### Determination of the strain along [0001] under uniaxial stress that yields a prescribed mean nearest-neighbour distance in GaAl3N4 (P3m1)

A sequence of runs with PET-MAD-S 1.6+D3(BJ) in UPET is carried out to identify the strain along [0001] under uniaxial stress at which the mean nearest-neighbour distance of GaAl3N4 (P3m1) equals 1.8966 Å within 0.0004 Å. The settings considered here are restricted to -0.8, 0, +0.8 and +1.6 %.

An initial run is made at 0 % and results in 1.8940 Å.

It is known that stretching a crystal usually moves its atoms apart. With the current value too low, the calculation was therefore repeated at +0.8 %, which yielded 1.8964 Å. The result is therefore sufficiently close to the target of 1.8966 Å, and no further runs were needed.